Question: which biaxial strain in the (0001) plane brings the density of Sc2GaInSe6 (R3) to 5.18 g/cm³, within 0.01 g/cm³? We use PBEsol calculations in GPAW to find out. Pick the setting from this list: -2, -1, 0, +1 and +2 %. Other values cannot be run.

The first run is at 0 %. It gives 5.28 g/cm³. The value so far is too high. Since stretching a crystal usually lowers its density, we move to +1 %. It gives 5.23 g/cm³.

A straight line through the last two runs reaches the target at about +2.0 %. The nearest available setting is +2 %. It gives 5.18 g/cm³. This is close enough to 5.18 g/cm³. We stop after three runs.